## Y2O3 (P-3m1): thickness of a film with (11-20) faces needed for a chosen electron affinity

The question is at which thickness of a film with (11-20) faces the electron affinity of Y2O3 (P-3m1) comes to 1.32 eV, within 0.01 eV. It is settled by r2SCAN+D3(BJ)-ATM calculations run in the unnamed plane-wave code. We can run at 5.5, 7.3, 9.2 and 11 Å, nothing in between.

Run one is at 11 Å and gives 1.17 eV. The first run used an extreme setting and gave a value that is too low, so only settings on one side remain. Next is 9.2 Å, which gives 1.18 eV. The last change moved toward the target without reaching it, so 7.3 Å is next and gives 1.27 eV. Not far enough yet. The next run, further along at 5.5 Å, gives 1.33 eV. This is within the tolerance, so the search ends.